Calculations with PET-OMat-S in UPET are used to find the shear strain between [001] and [110] at which PbTiO3 (P4mm) has a mean nearest-neighbour distance of 1.9813 Å. A deviation of up to 0.0010 Å is accepted. Only 0, +2.25, +4.5 and +6.75 % are possible as settings for the runs.

The first run, at 0 %, gives 1.9951 Å. The result of the first run, taken at an end of the available settings, is too high. This leaves the settings on one side only. With +4.5 %, the calculation gives 1.9812 Å. That lies within the tolerance around the target of 1.9813 Å. The search stops here. Between the runs, the value would be exactly 1.9813 Å at about +4.47 %, by interpolation.